The question is which pressure gives LuAuSn (half-Heusler) a density of 11.128 g/cm³, within 0.020 g/cm³. Runs at several settings with MACE-MPA-0 in MACE answer it. For reference, the available settings are 0, 1, 2 and 3 GPa, and no others.

The search starts at 1 GPa, with a result of 11.247 g/cm³. It is known that pressure raises the density. With the current value too high, the next setting to try is 0 GPa, which yields 11.131 g/cm³. This falls within the tolerance, so the search is complete.